Adjustment of biaxial strain in the (10-10) plane to reach the required mean nearest-neighbour distance of Ru7B3 (P6_3mc)

Calculations with PBEsol in VASP 6.6.1 were run to find the biaxial strain in the (10-10) plane that brought the mean nearest-neighbour distance of Ru7B3 (P6_3mc) to 2.1384 Å within 0.0010 Å. Only the settings -2, -1, 0, +1 and +2 % were available for runs.

The starting point was +1 %. The result was 2.1339 Å. The last result was too low. The next setting, +2 %, was chosen on the side indicated by the fact that stretching a crystal usually moves its atoms apart. It gave 2.1387 Å.

This satisfied the target value, 2.1384 Å, within the tolerance. The search was stopped after two runs. An interpolation between the runs put exactly 2.1384 Å at approximately +1.94 %.